This memo describes a search for the biaxial strain in the (100) plane at which HfWO5 (Pm) has a mean nearest-neighbour distance of 1.9179 Å, with a tolerance of 0.0010 Å. The calculations use PBE in VASP. Calculations are available only at the following settings: 0, +1, +2 and +3 %.

The starting point is 0 %. The result there is 1.9055 Å. With the result too low, the next setting is chosen on the side indicated by physics: stretching a crystal usually moves its atoms apart. The run at +2 % returns 1.9175 Å. This is within the tolerance of the target, and the search ends.